## A crystal with the target band gap among crystals of space group Pm

This section describes how I searched 11 crystals of space group Pm for a band gap of 2.574 eV (within 0.100 eV), computing the band gap for each candidate in turn with BLYP in Quantum ESPRESSO 7.5. Before these calculations, I relaxed all structures with r2SCAN. The mean atomic mass of each candidate is already known and is listed in the following table.

| candidate | mean atomic mass (u) |
|---|---|
| La2Y2N3F3 | 55.5 |
| PdPt2IrSi4 | 100.1 |
| SiGe5N8 | 35.9 |
| Mg2ZnCdS2O2 | 40.3 |
| K2GeSnCl6 | 48.2 |
| PdPt2RuSi4 | 88.7 |
| CoPdPt2Si4 | 83.5 |
| NiPdPt2Si4 | 83.5 |
| La2In2N3F3 | 60.6 |
| Al2Ga2SbAs3 | 67.5 |
| ZrWO5 | 50.7 |

Earlier results for crystals of space group Pm show that those with a higher mean atomic mass mostly have a smaller band gap. I used this to guide the choice of the next candidate.

The first candidate is Al2Ga2SbAs3, whose band gap comes out as 0.574 eV. The value is below the target. Moving to a lower mean atomic mass, I calculated SiGe5N8, whose mean atomic mass is 35.9 u, and found 2.603 eV. This crystal is therefore the one I was looking for.